### Search over biaxial strain in the (001) plane for a target volume per atom in Ga4SbAs2P (Pm)

The search described below seeks the biaxial strain in the (001) plane at which Ga4SbAs2P (Pm) has a volume per atom of 23.38 Å³, within 0.07 Å³, with every run done with PBE in VASP 6.6.1. Runs are available at -3.6, -2.4, -1.2 and 0 % and at no other settings, which means the setting in question can only be one of these.

At 0 %, the first value obtained is 24.45 Å³. It is known that stretching a crystal usually gives it more volume. With the current value too high, this pointed the search toward -2.4 %, and the run there gave 23.59 Å³. The last step went in the right direction but not far enough, so the next run goes further, to -3.6 %, and gives 23.22 Å³. Although 23.38 Å³ falls between the results of the adjacent settings -3.6 % and -2.4 %, neither lies within the tolerance, so the search ends without a match. The best available setting is -3.6 %, giving 23.22 Å³, and interpolating linearly between the two results gives about -3.1 %.

The following table gathers these runs, ordered as they were performed.

```
strain (%)  volume per atom (Å³)
0                          24.45
-2.4                       23.59
-3.6                       23.22
```